A crystal with a chosen minimum direct gap from among crystals that contain selenium

This search covers 15 crystals that contain selenium and targets a minimum direct gap of 2.2 eV within 0.1 eV. The minimum direct gap is calculated for each candidate in turn, with LDA in SIESTA.

From earlier calculations, the candidates have the following values of formation energy.

```
candidate    structure  formation energy (eV/atom)
InAgSeS             Cc                      -0.424
CdPb4Se5        I4/mmm                      -0.546
Mg5Se4S           Immm                      -1.411
Cd5SeS4          I-4m2                      -0.667
Mo4Se5S3          P3m1                      -0.912
ScGe2SbSe5        P3m1                      -0.684
WMo3Se8          P-6m2                      -0.682
MgCd3Se2S2        Amm2                      -0.812
Mg2Zn4Se5S        P3m1                      -0.817
Mo4Te2Se3S3         Pm                      -0.729
Ba3SeS2          P-3m1                      -2.345
Sr3SeS2          P-3m1                      -2.399
Pb8Se5S3          P2/m                      -0.631
ScInSe3       P6_3/mmc                      -1.009
Ga4TeSe2S          R3m                      -0.514
```

For crystals that contain selenium, earlier results suggest that the minimum direct gap is mostly smaller where the formation energy is higher, and the search follows this trend. Starting with CdPb4Se5, we obtain a minimum direct gap of 0.5 eV. Since the value falls short, we try Ba3SeS2, whose formation energy is lower at -2.345 eV/atom. It gives 2.2 eV. The search ends here, since this crystal is the one that matches 2.2 eV.